This section searches 11 crystals that contain scandium for one whose elastic constant C13 is 54.63 GPa, within 2.00 GPa. Each candidate is calculated in turn with MACE-MPA-0 in MACE. For each candidate, the volume per atom is already known from earlier calculations and is given below.

| candidate | structure | volume per atom (Å³) |
|---|---|---|
| Sc2AlInS6 | R3 | 20.6 |
| ScBN2 | R3m | 10.2 |
| ScAlGaN3 | P3m1 | 9.9 |
| Y3Sc2AlN6 | P3m1 | 12.6 |
| ScInCdO4 | R3m | 14.2 |
| LiScO2 | P4_12_12 | 13.3 |
| ScInC3N6 | R3c | 14.2 |
| ScTiSO6 | P312 | 10.3 |
| Sc2AlRuO6 | R-3 | 10.7 |
| Sc3AlN4 | R-3m | 10.7 |
| ScAlIn2N4 | R3m | 11.5 |

Since earlier results for crystals that contain scandium show that those with a larger volume per atom mostly have a lower elastic constant C13, the volume per atom of each candidate offered a guide to where its elastic constant C13 would lie.

The first result is that of Sc3AlN4: 87.32 GPa.

This is too high, so a crystal with a larger volume per atom is next: ScInCdO4, whose volume per atom is 14.2 Å³. It gives 80.62 GPa.

This is above the target, and Sc2AlInS6 is chosen next for its larger volume per atom of 20.6 Å³. It yields 53.28 GPa.

This matches the target of 54.63 GPa, so the search stops with this crystal.